### Selecting from films with (11-20) faces by surface energy

We look for a crystal with a surface energy of 3.264 J/m² within 0.090 J/m² among 14 films with (11-20) faces. Each candidate gets its own PET-MAD-S 1.6 calculation in UPET 0.3.1. We start from the mean nearest-neighbour distance of the candidates, which earlier calculations provide and the following table shows.

| candidate | crystal structure | film | mean nearest-neighbour distance (Å) |
|---|---|---|---|
| MgZrSb2(11-20) | R-3m | 4.0 Å | 2.800 |
| AlGa2SbAs2(11-20) | P3m1 | 4.2 Å | 2.440 |
| CdPbSeS(11-20) | P3m1 | 8.1 Å | 2.622 |
| TiNbC(11-20) | P3m1 | 7.6 Å | 2.079 |
| Zn3BeSeS3(11-20) | R3m | 7.5 Å | 2.212 |
| Zn2TeSe(11-20) | R3m | 4.2 Å | 2.433 |
| PtTeSe(11-20) | P3m1 | 3.9 Å | 2.491 |
| GaInSb2(11-20) | P3m1 | 6.7 Å | 2.684 |
| AlGaB2N4(11-20) | P3m1 | 7.2 Å | 1.598 |
| BiSb(11-20) | R3m | 4.5 Å | 2.971 |
| InAlN2(11-20) | R3m | 5.0 Å | 1.888 |
| SnPbTeSe(11-20) | R3m | 8.7 Å | 2.858 |
| GaAlAs2(11-20) | P3m1 | 16.0 Å | 2.438 |
| MoP(11-20) | WC type | 9.6 Å | 2.411 |

Among films with (11-20) faces, a larger mean nearest-neighbour distance mostly goes with a lower surface energy, according to earlier results. This guides our choice of candidates.

We start with MoP(11-20), which gives 2.532 J/m².

The result falls short of the target. Next comes TiNbC(11-20), whose mean nearest-neighbour distance is smaller at 2.079 Å, and it yields 3.205 J/m².

This meets the target 3.264 J/m², so this crystal is the one we look for. The search ends after two runs.